Maximum zone-centre phonon frequency without LO shift of ZnBeTeSe (P3m1) as a function of biaxial strain in the (0001) plane

We want to know the biaxial strain in the (0001) plane at which ZnBeTeSe (P3m1) has a maximum zone-centre phonon frequency without LO shift of 489 cm⁻¹, to within 1 cm⁻¹. The runs below were done with PBE in VASP 6.6.1. Calculations are available only at the following settings: -1.5, -0.75, 0, +0.75 and +1.5 %.

We start at 0 %, which gives 492 cm⁻¹. That is too high, and one run alone does not show which way to go, so a second run is made at +0.75 %. It gives 489 cm⁻¹. With this result the target of 489 cm⁻¹ is met, and the search ends.